A wanted energy above the undeformed crystal for CdS (zinc blende) by adjusting the shear strain ε_xy

The question is which shear strain ε_xy gives CdS (zinc blende) an energy above the undeformed crystal of 1.6 meV/atom, with a tolerance of 0.2 meV/atom. r2SCAN calculations in the unnamed code settle it. The available settings are +0.29, +0.57, +0.86, +1.14, +1.43, +1.71 and +2 %. No other setting can be run.

The first run, at +0.29 %, gives 0.1 meV/atom. It is known that the energy rises as the crystal is deformed further. Because the current value is too low, the next run used +0.57 % and obtained 0.3 meV/atom. Right direction, too small a step. The next run, at +1.14 %, gives 1.1 meV/atom. That moved toward the target without reaching it, so the search goes on to +1.71 %, which gives 2.4 meV/atom. Since the target falls between the results at +1.14 % and +1.71 %, the next run is at +1.43 %, between them. It gives 1.7 meV/atom. That result is within the tolerance, and the search stops after five runs.